For MgZnO2 (P3m1), we want to find the strain along [0001] under uniaxial stress at which the uniaxial stress comes to 1.7 GPa, within 0.3 GPa. We answer this with calculations using PET-MAD-S 1.6 in UPET 0.3.1. Before we look for an answer, keep in mind that calculations can only be run at a fixed set of settings, namely -3, -1.5, +1.5 and +3 %.

The first run, at +3 %, gives 4.0 GPa. Let us use what we know from physics. The current value is too high, and more stretching needs more tensile stress. That points us toward -1.5 %, and the calculation gives -1.4 GPa. A straight line through the last two runs reaches the target at about +1.1 %. The nearest setting available is +1.5 %, and it gives 1.9 GPa. Because this is within the tolerance, the search is finished after three runs.